A density of states at the Fermi level of 0.359 states/eV per atom, to within 0.020 states/eV per atom, is wanted from among 8 crystals of space group Amm2. The density of states at the Fermi level is worked out in SIESTA with PBE, one crystal at a time. The table lists the mean nearest-neighbour distance for each candidate, taken from earlier calculations.

```
candidate,mean nearest-neighbour distance (Å)
Au4SiPbP4,2.39
Hf3Ti3Al2Ni,2.69
Hf3Ti3Al2Pt,2.76
Au4GePbP4,2.39
Hf3Ti3Al2Au,2.79
Au4SnPbP4,2.42
TiTaGe2,2.74
TiNbGe2,2.75
```

Among crystals of space group Amm2, a larger mean nearest-neighbour distance has mostly gone with a higher density of states at the Fermi level in earlier results. The search uses this as a guide, within crystals of space group Amm2.

The search starts with TiNbGe2, whose density of states at the Fermi level comes out at 0.466 states/eV per atom.

Above the target, so the search moves to a smaller mean nearest-neighbour distance. Hf3Ti3Al2Ni, with 2.69 Å, gives 1.122 states/eV per atom.

Against the rule of thumb, Hf3Ti3Al2Ni ends up further from the target. Clearly mean nearest-neighbour distance is not the only factor. The search goes on. Since the value is too high, Au4SiPbP4 is chosen for its smaller mean nearest-neighbour distance of 2.39 Å. Its result is 0.292 states/eV per atom.

On a linear estimate the target needs a mean nearest-neighbour distance of about 2.41 Å. Among the remaining candidates, Au4SnPbP4 is closest at 2.42 Å. Its result is 0.351 states/eV per atom.

This is the crystal that was looked for, so the search ends here.